**Selection of a crystal from crystals that contain gallium by its minimum direct gap**

Which of 12 crystals that contain gallium has a minimum direct gap of 3.26 eV, within 0.10 eV? This was determined by calculating the minimum direct gap of one candidate at a time in VASP with HSEsol. Geometries were taken from a previous relaxation with PBEsol. The known values of mean atomic mass for all candidates are given in the following table.

```
candidate	structure	mean atomic mass (u)
YSc3Ga3In2N9	P31m	43.8
GaAgSe2	I-42d	83.9
GaIn3P4	P-4m2	67.3
GaAs	wurtzite	72.3
AlGa2InO6	P-3m1	37.7
ScGaN2	P-4m2	35.7
Ga3SbP2	I-4m2	65.5
AlGaB2N4	P3m1	21.8
GaIn3Sb4	P-43m	112.7
Ga2InAs3	P3m1	79.8
Ga3AlAs4	P3m1	67.0
YAl2GaN4	P-42m	33.6
```

Earlier results for crystals that contain gallium indicate that those with a higher mean atomic mass mostly have a smaller minimum direct gap, and the choice was guided by this. Starting with GaAgSe2, a value of 1.25 eV is found. The value is too low. A candidate with a lower mean atomic mass, YSc3Ga3In2N9 at 43.8 u, was calculated next and yields 3.19 eV. The result lies within tolerance, so this is the crystal being searched for.